Calculations with r2SCAN+rVV10 in VASP search 10 crystals that contain phosphorus for a density of states near the Fermi level of 0.233 states/eV per atom, within 0.020 states/eV per atom. One candidate is calculated at a time. Before the calculations, all structures were relaxed with rev-vdW-DF2. The table lists the candidates with their known mean atomic mass.

```json
[
  {"candidate": "HgSiPN", "structure": "P-6m2", "mean atomic mass (u)": 68.41},
  {"candidate": "AlPN2", "structure": "Pmma", "mean atomic mass (u)": 21.49},
  {"candidate": "AlGa3Sb2P2", "structure": "Cm", "mean atomic mass (u)": 67.70},
  {"candidate": "WPI", "structure": "P-6m2", "mean atomic mass (u)": 113.90},
  {"candidate": "MnPTe3", "structure": "R-3", "mean atomic mass (u)": 93.74},
  {"candidate": "W2SbP2", "structure": "P6_3/mmc", "mean atomic mass (u)": 110.28},
  {"candidate": "GaBSbP", "structure": "R3m", "mean atomic mass (u)": 58.32},
  {"candidate": "WMoP2I2", "structure": "P-6m2", "mean atomic mass (u)": 99.26},
  {"candidate": "MoPI", "structure": "P-6m2", "mean atomic mass (u)": 84.61},
  {"candidate": "CrWP2I2", "structure": "P-6m2", "mean atomic mass (u)": 91.93}
]
```

Among crystals that contain phosphorus, a higher mean atomic mass mostly goes with a higher density of states near the Fermi level, according to earlier results. The search made use of this.

First, WPI is tried. It gives a density of states near the Fermi level of 0.654 states/eV per atom. The value is too high. The search moves to a lower mean atomic mass. AlGa3Sb2P2, with 67.70 u, gives 0.294 states/eV per atom. A straight line through the last two results puts the target at a mean atomic mass of about 59.87 u. Of the remaining candidates, GaBSbP comes nearest, with 58.32 u. It gives 0.330 states/eV per atom. GaBSbP does not follow the rule of thumb. Its result lies further from the target. Other factors besides the mean atomic mass play a part. The search continues. We need a lower value, so we choose AlPN2 with its lower mean atomic mass of 21.49 u. It gives 0.228 states/eV per atom. The crystal meets the condition. The search took four runs.